The search covers 9 crystals of space group P-3m1 that contain chlorine, looking for a formation energy of -1.459 eV/atom with a tolerance of 0.040 eV/atom. Each candidate is calculated separately with PET-OMAD-S in UPET. Earlier calculations give the mean nearest-neighbour distance of each candidate, listed in the table below.

| candidate | mean nearest-neighbour distance (Å) |
|---|---|
| Sc3Si2Cl | 2.66 |
| KTlCl2 | 3.13 |
| Sc3Ge2Cl | 2.68 |
| NaAgCl2 | 2.76 |
| Cu2AuCl3 | 2.49 |
| Na2InCl3 | 2.87 |
| Cs3SrPb2Cl9 | 3.00 |
| Sc3C2Cl | 2.33 |
| Cs2BrCl | 3.51 |

The choice is guided by earlier results for crystals of space group P-3m1 that contain chlorine: in these, a larger mean nearest-neighbour distance mostly comes with a lower formation energy. Sc3C2Cl comes first and gives -1.072 eV/atom. The next candidate, Sc3Si2Cl, has a larger mean nearest-neighbour distance of 2.66 Å, chosen because the last result was too high. Its result is -0.906 eV/atom. Contrary to the rule of thumb, Sc3Si2Cl takes the value further from the target, which shows that the mean nearest-neighbour distance alone does not decide it. The search goes on. With the result above the target, the search moves to a larger mean nearest-neighbour distance and takes Cs3SrPb2Cl9 (3.00 Å), which gives -1.797 eV/atom. Joining the last two points by a straight line gives about 2.87 Å as the mean nearest-neighbour distance for the target. Among those left, Na2InCl3 at 2.87 Å is nearest, with a result of -1.461 eV/atom. This is the crystal that matches -1.459 eV/atom, found after four runs.